**Screening crystals of space group P-6m2 by band gap**

Which of 10 crystals of space group P-6m2 has a band gap of 1.89 eV, within 0.08 eV? To answer this, HSEsol calculations in the unnamed code were run for one candidate at a time. The crystal structures had been relaxed with PBEsol before these calculations. For all candidates, the mean atomic mass was known beforehand:

| candidate | mean atomic mass (u) |
|---|---|
| Sc3AlN4 | 27 |
| VTl2CS | 101 |
| LiCuAg2Se2 | 74 |
| VIn2CS | 65 |
| Na2LiCuSe2 | 46 |
| Sc2GaN3 | 34 |
| Y2GaInO6 | 46 |
| K2ZnHgAs2 | 82 |
| K2ZnCdAs2 | 68 |
| TiTa3N4 | 81 |

Earlier results for crystals of space group P-6m2 showed that those with a higher mean atomic mass mostly had a smaller band gap. This trend guided the choice of candidates.

1. Candidate 1, VIn2CS, gave a band gap of 0.00 eV.
2. Too low. A lower mean atomic mass was sought, and Sc2GaN3, at 34 u, gave 1.92 eV.

The match was found here, after two runs.